# A wanted defect formation energy among point defects in crystals that contain nitrogen

Which of these 10 point defects in crystals that contain nitrogen has a defect formation energy of 9.81 eV, within 0.30 eV? I calculate the defect formation energy one candidate at a time, with PET-OMat-S in UPET 0.3.1.

From previous calculations, the candidates have the following outward shifts of the neighbours:

```
candidate    crystal structure                                                                                defect  mean outward shift of neighbours (Å)
GaInAsN                   P3m1                                                          Ga vacancy, cell of 35 atoms                                 0.108
Si5GeN8                    I-4                                            Si vacancy (site 2 of 2), cell of 27 atoms                                 0.231
YSc2Al2InN6                 P1                                      Y-on-Sc antisite (site 2 of 2), cell of 36 atoms                                 0.121
Si2GeSn3N8                  Pm                                            Si vacancy (site 1 of 2), cell of 27 atoms                                 0.306
AlTlNi6N2               P4/mmm                                                          Al vacancy, cell of 39 atoms                                 0.089
Sc3AlN4                   Pmmm  Sc vacancy (site 1 of 2), +0.75% biaxial strain in the (100) plane, cell of 31 atoms                                 0.084
LaIn2N3                  P-3m1                                                          La vacancy, cell of 23 atoms                                 0.134
ScInN2                    R-3m                                                           N vacancy, cell of 27 atoms                                 0.014
AlBN2                       Cm                                      B-on-Al antisite (4-fold site), cell of 32 atoms                                −0.241
Y4AlInN6                  P3m1                                      In-on-Y antisite (site 4 of 4), cell of 36 atoms                                −0.032
```

Earlier results for point defects in crystals that contain nitrogen show that those with a larger outward shift of the neighbours mostly have a higher defect formation energy. I use this to choose candidates. First candidate: the Al vacancy in AlTlNi6N2. Result: 1.75 eV. Below target. The next choice is the Si vacancy in Si2GeSn3N8, with a larger outward shift of the neighbours of 0.306 Å, giving 9.82 eV. So this is the one, and I stop here.